Among 14 films with (11-20) faces, one is sought whose ionisation energy lies within 0.1 eV of 5.5 eV. The ionisation energy is obtained candidate by candidate from PBEsol calculations in CP2K. Before these calculations, the structures were relaxed with r2SCAN.

For each candidate, the band gap has already been calculated. The values are as follows.

| candidate | crystal structure | film | band gap (eV) |
|---|---|---|---|
| BaMgC2O6(11-20) | R-3m | 5.0 Å | 3.9 |
| Al2PN(11-20) | R3m | 5.2 Å | 0.8 |
| Li5NCl2(11-20) | R-3m | 7.2 Å | 1.7 |
| HfSiC2(11-20) | R3m | 6.6 Å | 0.8 |
| Zn4SeS3(11-20) | P3m1 | 3.8 Å | 3.1 |
| TiO2(11-20) | P6_222 | 12.4 Å | 3.2 |
| Al3Ga2Sb4P(11-20) | R3m | 8.5 Å | 0.7 |
| InGaZnO4(11-20) | R3m | 6.6 Å | 1.5 |
| Ba2Li2CS(11-20) | P-6m2 | 6.2 Å | 0.3 |
| Ca2SF2(11-20) | P-3m1 | 9.7 Å | 3.1 |
| LiNbO3(11-20) | R3c | 7.7 Å | 2.9 |
| MgZn4S5(11-20) | R3m | 5.8 Å | 2.6 |
| SrCaCu2P2(11-20) | P-3m1 | 6.0 Å | 0.4 |
| Ga2BAs3(11-20) | P3m1 | 7.7 Å | 0.7 |

The choice is guided by earlier results for films with (11-20) faces, in which a larger band gap is mostly accompanied by a higher ionisation energy. The first candidate is Ba2Li2CS(11-20), with an ionisation energy of 2.4 eV. With the result below the target, LiNbO3(11-20) follows, having a band gap of 2.9 eV, which is larger. Its result is 7.3 eV. From the last two results, a linear estimate suggests a band gap of about 1.9 eV. The remaining candidate nearest to this is Li5NCl2(11-20) (1.7 eV), giving 3.7 eV. Drawing a straight line through the two latest results gives a band gap of roughly 2.3 eV. MgZn4S5(11-20), with 2.6 eV, is nearest among those remaining and returns 6.2 eV. Outcome: no match found. The results gathered, taken together with the rule that steered the search, place the band gap of the wanted crystal between 1.7 eV and 2.6 eV. No remaining candidate has a band gap in that interval. Closest result: MgZn4S5(11-20), with 6.2 eV.